Finding the pressure that gives MgH2 (rutile) a chosen lattice parameter c

Using PBE+D4 in VASP 6.6.1, I searched for the pressure at which MgH2 (rutile) has a lattice parameter c of 2.9515 Å, with a tolerance of 0.0060 Å. For this part of the report, the only settings that could be modelled were 0, 4, 8 and 16 GPa.

I started at 0 GPa, which gives 2.9922 Å. It is known that pressure usually shortens the lattice parameters. As the result up to this point was too high, this pointed towards 8 GPa, which gave 2.9169 Å. A linear estimate based on the last two runs gives about 4.3 GPa. The nearest available setting is 4 GPa, and there the result is 2.9494 Å. The result is within the tolerance of the target, so the search finished after three runs.